We want the lattice parameter a of NiPtRu2 (P2/m) to be 4.5963 Å, within 0.0030 Å, and vary the pressure to get there. The calculations use optB88-vdW in SIESTA. The calculations are limited to 0, 3, 6 and 12 GPa, and no other settings are possible.

A first calculation at 0 GPa gives 4.6134 Å. Current value: too high. Because pressure usually shortens the lattice parameters, the search moves toward 3 GPa. Result: 4.5972 Å. The result falls within the tolerance. No further runs are needed.